## Which of the crystals of space group F-43m has the wanted transverse speed of sound

I search 10 crystals of space group F-43m for a transverse speed of sound of 2.0 km/s, allowing 0.1 km/s. One candidate at a time, I compute the transverse speed of sound with MACE-MPA-0 in MACE.

The table lists the mean atomic mass, which I already have for all candidates.

| candidate | mean atomic mass (u) |
|---|---|
| Zn8SeS6O | 50.65 |
| ZrNi4Cu | 64.92 |
| LiMgPtSn | 86.26 |
| TiCo4Mo | 63.26 |
| AlCoCuRh | 63.09 |
| BaNaTiBiO6 | 51.32 |
| Al4CoCuO8 | 25.60 |
| TiAlNiCu | 49.27 |
| TiCrCo4 | 55.93 |
| CrCoRuSi | 60.02 |

I choose using a trend from earlier results for crystals of space group F-43m: where the mean atomic mass is higher, the transverse speed of sound is mostly lower.

My first choice is Al4CoCuO8, which gives 4.2 km/s.

Too high. I move to a higher mean atomic mass and choose LiMgPtSn (86.26 u), which gives 2.0 km/s.

This crystal is the answer, and I need no further candidates.